Question: which of 9 crystals of space group Pmc2_1 has a mean nearest-neighbour distance of 2.39 Å, within 0.02 Å? The mean nearest-neighbour distance is calculated with PBEsol in VASP, one candidate at a time.

The mean atomic mass is known for all of them. It is listed below.

| candidate | mean atomic mass (u) |
|---|---|
| AlBAsN | 31.7 |
| FeNiB2 | 34.0 |
| FePtB2 | 68.1 |
| MnFeW2Si4 | 73.9 |
| HfWSi2 | 104.6 |
| Al2CoCu | 44.1 |
| FePdB2 | 46.0 |
| NbWSi2 | 83.2 |
| ZrCoGe2 | 73.9 |

Earlier data on crystals of space group Pmc2_1 help here. Those with a higher mean atomic mass tend to have a larger mean nearest-neighbour distance. So the mean atomic mass points to the next candidate. The first candidate is FePdB2. Its mean nearest-neighbour distance comes out at 1.97 Å. The result is below the target. So the next pick is MnFeW2Si4, with a higher mean atomic mass of 73.9 u. It gives 2.39 Å. The result is within the tolerance. The search ends with this crystal.